# Looking for the right mean nearest-neighbour distance among crystals that contain tantalum

There are 13 crystals that contain tantalum to choose from, and the target is a mean nearest-neighbour distance of 2.555 Å, within 0.030 Å. Each candidate gets its own r2SCAN calculation in the unnamed code. The mean atomic mass of every candidate is already known and is listed below.

| candidate | structure | mean atomic mass (u) |
|---|---|---|
| TaNbBi2O8 | P2 | 68.3 |
| TaV2MoGe2 | P4mm | 87.3 |
| NaMg2Ta3O10 | P4/mmm | 48.4 |
| TaAu2 | I4/mmm | 191.6 |
| ZrTaVN3 | P-6 | 60.9 |
| TaMo2 | P-3m1 | 124.3 |
| ZrTaC2 | R-3m | 74.0 |
| ZrTa2MoSi2 | Fmm2 | 100.9 |
| TiTaIrMo | F-43m | 129.2 |
| Ta2V3MoC6 | P3m1 | 56.9 |
| TaAlRu2 | P4/mmm | 102.5 |
| TaInO4 | Cmmm | 60.0 |
| Ta2AlCN2 | Pm | 71.5 |

Previous results offer a hint for crystals that contain tantalum: where the mean atomic mass is higher, the mean nearest-neighbour distance is mostly larger too.

A calculation for ZrTaVN3 opens the search and yields 2.111 Å.

Below the target, then. Next in line is TaMo2, chosen for its higher mean atomic mass of 124.3 u, and it gives 2.748 Å.

A linear estimate aims at a mean atomic mass of about 105.1 u, and TaAlRu2, at 102.5 u, is the nearest candidate remaining. It gives 2.657 Å.

A straight line through the last two results puts the target at a mean atomic mass of about 78.1 u. Of the candidates left, ZrTaC2 comes nearest (74.0 u), and it gives 2.267 Å.

Joining the last two results with a straight line points to a mean atomic mass of roughly 95.0 u. That makes ZrTa2MoSi2, with 100.9 u, the next choice. It returns 2.611 Å.

By a linear estimate from the last two results, the target lies near a mean atomic mass of 96.5 u. The closest remaining candidate is TaV2MoGe2, at 87.3 u, which yields 2.564 Å.

This crystal fits, and the search ends here.